## Search over share of Rh replaced by Ni for a target lattice parameter a of InRh (CsCl type)

Runs with HSE12s in the unnamed plane-wave code were carried out on InRh (CsCl type) to find the share of Rh replaced by Ni that gives a lattice parameter a of 3.1817 Å, within 0.0006 Å. For this question, results can be obtained at 0, 6.25, 12.5 and 25 % only.

A first run was made at 25 %, giving 3.1762 Å. Since the first run, at an extreme setting, gave a value that was too low, the settings on one side only are left. The next run is made with 6.25 %, giving 3.1856 Å. A straight line through the last two runs reaches the target at about 14.0 %. The nearest available setting, 12.5 %, was run next and gave 3.1819 Å. This agrees with the target of 3.1817 Å within the tolerance. The search is therefore completed, after three runs.